I ask which of 8 crystals of space group P3m1 has a minimum direct gap of 4.0 eV, within 0.1 eV, and calculate the minimum direct gap for one candidate at a time with PBE+U in VASP. The structures used here had been relaxed beforehand with PBEsol, not with the method of the calculations themselves. Each candidate's mean atomic mass is given below. These values are known before the search starts.

| candidate | mean atomic mass (u) |
|---|---|
| ZnPbSeS | 95.9 |
| MgPbSeS | 85.6 |
| MgZnO2 | 30.4 |
| Mg2Zn3CdO6 | 37.8 |
| Ti3GeO8 | 28.7 |
| HgPbSeS | 129.7 |
| CdZnS2 | 60.5 |
| TiSiSn2O8 | 36.8 |

The choice is guided by a trend seen earlier for crystals of space group P3m1. Where the mean atomic mass is higher, the minimum direct gap is mostly smaller.

A first calculation, for TiSiSn2O8, gives a minimum direct gap of 3.1 eV.

To bring the value up I take Ti3GeO8, whose mean atomic mass of 28.7 u is lower. It yields 4.1 eV.

The result 4.1 eV for Ti3GeO8 lies close enough to 4.0 eV, and I stop here, having made two runs.